Which of 10 crystals of space group C2/m has a band gap of 2.760 eV, within 0.100 eV? The band gap is calculated with PBEsol in ABINIT, one candidate at a time. For reference, the formation energy of each candidate, known from previous calculations, is tabulated here.

| candidate | formation energy (eV/atom) |
|---|---|
| BiSbSe3 | -0.003 |
| HfTiO4 | -3.360 |
| BiSbS3 | 0.126 |
| ScInN2 | -0.924 |
| NaLi3Cr2O8 | -2.037 |
| BiSbTe3 | -0.013 |
| ZnPb4Te5 | -0.300 |
| VPO5 | -2.306 |
| ScInSi2O7 | -2.783 |
| TaPO5 | -2.531 |

For crystals of space group C2/m, a higher formation energy has mostly been found together with a smaller band gap in earlier results. The next candidate was selected on this basis.

Starting with BiSbTe3, a band gap of 0.000 eV is obtained. Since the result is too low, VPO5 follows, its formation energy being lower at -2.306 eV/atom. It gives 1.763 eV. Below target, hence a candidate with a lower formation energy: HfTiO4 (formation energy -3.360 eV/atom) gives 2.817 eV. With this result the search ends, since this crystal is the one being looked for.